Calculations with TM, run in VASP 6.6.1, are used to find the biaxial strain in the (110) plane that gives InP (zinc blende) a mean nearest-neighbour distance of 2.524 Å within 0.001 Å. Runs may be made at -2.25, -1.5, -0.75 and 0 %. No other settings are possible.

The initial run at 0 % gives a value of 2.545 Å. The value obtained is too high. Physically, stretching a crystal usually moves its atoms apart. The search accordingly proceeds to −0.75 %, with a result of 2.534 Å.

By a linear estimate from the last two runs, the target lies near −1.43 %. The closest available setting, −1.5 %, gives 2.524 Å. This agrees with the target of 2.524 Å within the tolerance. The search stops.

All runs described above are listed below in the order in which they were made.

```
strain (%)  mean nearest-neighbour distance (Å)
0                                         2.545
−0.75                                     2.534
−1.5                                      2.524
```